## Tuning the density of AlAgPt2Mo12 (P2/m) by changing the biaxial strain in the (010) plane

We searched for the biaxial strain in the (010) plane at which AlAgPt2Mo12 (P2/m) had a density of 10.976 g/cm³, allowing a deviation of 0.020 g/cm³. All runs used EAM in LAMMPS. We restricted ourselves to -3, -2, -1 and 0 %, because no calculations could be carried out at any other setting.

Our first run was at 0 %. It gave 10.700 g/cm³. At this point the value was too low. We knew that stretching a crystal usually lowers its density, so we chose −1 % as the next setting, on the side that this pointed to. It gave 10.841 g/cm³. The last two runs defined a straight line, which met the target at about −2.0 %. We chose −2 % as the nearest setting, and it gave 10.984 g/cm³. That was close enough, and the search ended here.